Which of 8 crystals of space group Fm-3m has a volume per atom of 16.81 Å³, within 0.80 Å³? I calculated the volume per atom for one candidate at a time, using vdW-DF in SIESTA. The table gives the known mean atomic mass of each candidate.

```
candidate	mean atomic mass (u)
Ca2ZrTiO6	32
Rb2TeBr6	86
Sr2ZrTiO6	41
Cs2NiF6	49
Mg2ZrTiO6	28
Cs2PtF6	64
Rb2PdBr6	84
CaMg3	28
```

Among crystals of space group Fm-3m, a higher mean atomic mass has mostly gone with a larger volume per atom in earlier results. That guided the choice here.

I started with Rb2TeBr6. Its volume per atom comes out as 36.73 Å³. Above the target. Ca2ZrTiO6 has a lower mean atomic mass, 32 u, and gives 13.22 Å³. A linear estimate through the last two results puts the mean atomic mass at about 40 u. The nearest remaining crystal, Sr2ZrTiO6 at 41 u, gives 13.69 Å³. The result is below the target, so I took Cs2NiF6, with a higher mean atomic mass of 49 u. It gives 19.77 Å³. No crystal was found. Given the results so far and the rule that set the order of the search, the window for the mean atomic mass is 41 u to 49 u. None of the remaining candidates lies in that window. The closest result: Cs2NiF6, with 19.77 Å³.